Calculations with MACE-MPA-0 in MACE 0.3.16 are run on 9 crystals of three elements, one after the other, until one has a Debye temperature of 262.62 K within 10.00 K. Earlier calculations provide the mean nearest-neighbour distance for all candidates. They are listed here.

```json
[
  {"candidate": "ThZr2O6 (C2/m)", "mean nearest-neighbour distance (Å)": 2.0878},
  {"candidate": "Fe2Co2N (P4/mmm)", "mean nearest-neighbour distance (Å)": 2.0206},
  {"candidate": "MgAl10In (C2/m)", "mean nearest-neighbour distance (Å)": 2.8558},
  {"candidate": "Hf2RuC (P6_3/mmc)", "mean nearest-neighbour distance (Å)": 2.3994},
  {"candidate": "ScZnTl (P6_3/mmc)", "mean nearest-neighbour distance (Å)": 2.8331},
  {"candidate": "Ti2PdPt (Pmm2)", "mean nearest-neighbour distance (Å)": 2.7386},
  {"candidate": "VMoP2 (Imm2)", "mean nearest-neighbour distance (Å)": 2.3896},
  {"candidate": "Al3AsP2 (Cc)", "mean nearest-neighbour distance (Å)": 2.3902},
  {"candidate": "Fe9CoPd2 (P4/mmm)", "mean nearest-neighbour distance (Å)": 2.5174}
]
```

Earlier data on crystals of three elements show a trend. A larger mean nearest-neighbour distance mostly comes with a lower Debye temperature.

First candidate: Hf2RuC. Result: 321.86 K. This is too high. A crystal with a larger mean nearest-neighbour distance is next: Ti2PdPt, with 2.7386 Å. It gives 261.45 K. That is within the tolerance, so this crystal is the one sought. The search took two runs.